Runs with CHGNet 0.3.0+D3(BJ) in the chgnet package were made to find the biaxial strain in the (001) plane at which BaTiO3 (P4mm) had a volume per atom of 13.00 Å³, within 0.02 Å³. Calculations could be carried out only at -2, -1, 0, +1 and +2 %.

A first calculation was made at +1 %. The result was 13.22 Å³.

The run left the value too high. As stretching a crystal usually gives it more volume, the setting was moved to 0 %, and the result was 13.11 Å³.

The last two runs, joined by a straight line, pointed to about −1.0 %. At −1 %, the closest available setting, the result was 12.99 Å³.

The result lay close enough to the target of 13.00 Å³, so the search stopped here.